### The lattice parameter c of CsLaMoO5 (P4/nmm) as a function of pressure

Calculations with PET-MAD-S 1.6 in UPET serve to find the pressure that brings the lattice parameter c of CsLaMoO5 (P4/nmm) to 7.6291 Å, to within 0.0500 Å. Calculations are available only at 0, 3, 6 and 9 GPa, so the answer must be chosen from these settings.

The search begins at 6 GPa with a value of 7.8329 Å.

It is known that pressure usually shortens the lattice parameters. The present value is too high, so the search moves to 9 GPa and obtains 7.6147 Å.

This meets the target of 7.6291 Å within the tolerance, and no further runs are needed.

An interpolation between runs gives about 8.80 GPa as the setting for exactly 7.6291 Å.